Finding the pressure that gives BAsO4 (I-4) a wanted basal-plane lattice thermal conductivity at 300 K

At which pressure does the basal-plane lattice thermal conductivity at 300 K of BAsO4 (I-4) reach 37.8 W/(m K), within 0.5 W/(m K)? This is answered with PBEsol calculations in GPAW. The available settings are 0, 2.5, 5 and 10 GPa. Runs at other values are not possible.

The first run, at 10 GPa, gives 29.6 W/(m K). Next run: 5 GPa, which gives 34.9 W/(m K). It was chosen because the first run used a setting at one end of the range and gave too low a value, so all remaining candidates lie on one side. From the last two results, a straight line meets the target at roughly 2.3 GPa. The run at 2.5 GPa, the closest available, gives 37.8 W/(m K). Since this lies within the tolerance, the setting is accepted and the search ends.